**A prescribed density for HfCo2 (cubic Laves) and the pressure required to reach it**

It is asked at which pressure the density of HfCo2 (cubic Laves) reaches 12.74 g/cm³, within 0.03 g/cm³. The question is answered by calculations with r2SCAN in VASP. The settings open to calculation are restricted to 0, 3, 6, 9 and 12 GPa.

A value of 12.92 g/cm³ results from the first run, at 6 GPa.
The value obtained so far is too high. Since pressure raises the density, the next run is made at 0 GPa, which gives 12.58 g/cm³.
A straight line drawn through the last two points meets the target at about 2.8 GPa. The next run is carried out at the nearest available setting, 3 GPa, with the result 12.75 g/cm³.
This value lies within the tolerance of the target, so the search is concluded after three runs.

The following table records all of the runs described above, in chronological order.

| pressure (GPa) | density (g/cm³) |
|---|---|
| 6 | 12.92 |
| 0 | 12.58 |
| 3 | 12.75 |